Using MACE with MACE-MPA-0, transverse speed of sound is calculated candidate by candidate to find which of 11 crystals of four elements reaches 5.13 km/s within 0.10 km/s. From earlier calculations, the mean nearest-neighbour distance of every candidate is already known and is given in the following table.

```
candidate	structure	mean nearest-neighbour distance (Å)
Ba2NbFeO6	Fm-3m	2.21
Ti2NiPtGe2	R3m	2.48
Th2SbIO2	P4mm	2.70
Zr3NbW2N6	Cm	2.22
TiVCN	P3m1	2.08
ZrNb2CN2	P-3m1	2.25
HfCoNi2Si4	Pm	2.34
Ti3Nb2C2N3	R3m	2.16
HfNbGe2O8	I-4m2	1.83
NiPtSiGe	Pmc2_1	2.39
CuAgIrMo	P3m1	2.69
```

Among crystals of four elements, a larger mean nearest-neighbour distance has mostly gone with a lower transverse speed of sound in earlier results. The choice of candidates follows this trend. We begin with Th2SbIO2, obtaining 2.50 km/s. A smaller mean nearest-neighbour distance is needed, and TiVCN (2.08 Å) is calculated next, returning 5.10 km/s. The result matches the target of 5.13 km/s, so this crystal is the one sought.